**Finding a crystal with a set density among crystals that contain carbon**

Among 12 crystals that contain carbon, we looked for a density of 5.1 g/cm³ to within 0.4 g/cm³, calculating one candidate at a time with PBEsol in VASP 6.6.1. The candidates and their already known mean atomic masses were as follows.

```
candidate            mean atomic mass (u)
Ta2Nb4C3 (C2/m)                     85.51
ZrTa7C8 (I4/mmm)                    90.87
Si3C (P-3m1)                        24.07
ZrCrCN (P3m1)                       42.31
Na6Mn2AsPC2O14 (Pm)                 23.14
Li2Cr2CS (P4mm)                     26.99
Si7SnC8 (F-43m)                     25.71
TaNb5C6 (Amm2)                      59.80
TiWC (I-4m2)                        81.24
TiTa5C6 (C2/m)                      85.39
Si5GeC4 (R3m)                       26.11
HfTaNb2C2 (P3m1)                    94.88
```

The choice followed earlier results for crystals that contain carbon, in which a higher mean atomic mass was mostly accompanied by a higher density.

For HfTaNb2C2, the first candidate, the result was 11.1 g/cm³. Too high. The next candidate, TaNb5C6, had a lower mean atomic mass of 59.80 u and came out at 8.8 g/cm³. This was too high, so a crystal with a lower mean atomic mass came next: Li2Cr2CS, whose mean atomic mass is 26.99 u. It gave 3.8 g/cm³. Joining the last two results by a straight line gave a mean atomic mass of about 35.52 u. We took ZrCrCN, the nearest remaining candidate at 42.31 u, and got 6.6 g/cm³. Between 26.99 u and 42.31 u was where the mean atomic mass of the wanted crystal should have been, according to the search rule and the results collected. When the search ended, no candidate left untried had a mean atomic mass in that range. The result nearest to it came from Li2Cr2CS, at 3.8 g/cm³.